Looking through crystals that contain strontium for the right formation energy

The task is to find which of 12 crystals that contain strontium has a formation energy of -1.09 eV/atom, within 0.10 eV/atom. We shall calculate the formation energy with optB88-vdW in VASP 6.6.1, taking one candidate after another. Earlier calculations provide the following values of the mean nearest-neighbour distance for the candidates.

```
candidate  structure  mean nearest-neighbour distance (Å)
SrMg3          Fm-3m                               3.3143
SrCuAgGe2      I-4m2                               2.7218
SrZnCuGe2      I-4m2                               2.7017
Sr2TiSnO6     P4/mbm                               2.1205
Sr2TiSnO6     P4/mcc                               2.1143
Sr2AuAs      Heusler                               3.2942
SrTiO3           R3c                               2.0658
Sr2GaSbO6     P4/mmm                               2.1121
SrCd2S3         Cmmm                               2.6472
Sr3GaO         Pm-3m                               2.7694
BaSrZn2O4       Amm2                               2.1623
SrCuAuGe2      I-4m2                               2.7311
```

Earlier results for crystals that contain strontium show that those with a larger mean nearest-neighbour distance mostly have a higher formation energy. We use this to guide our choice.

We begin with SrTiO3, which gives a formation energy of -3.51 eV/atom. That is too low, so we pick a crystal with a larger mean nearest-neighbour distance: SrCuAuGe2, whose mean nearest-neighbour distance is 2.7311 Å. It gives -0.45 eV/atom. Fitting a straight line to the last two results, we expect the target near a mean nearest-neighbour distance of 2.5920 Å. We try SrCd2S3, the nearest remaining candidate at 2.6472 Å, and get -1.01 eV/atom. That falls within the tolerance, so the search among the crystals is complete.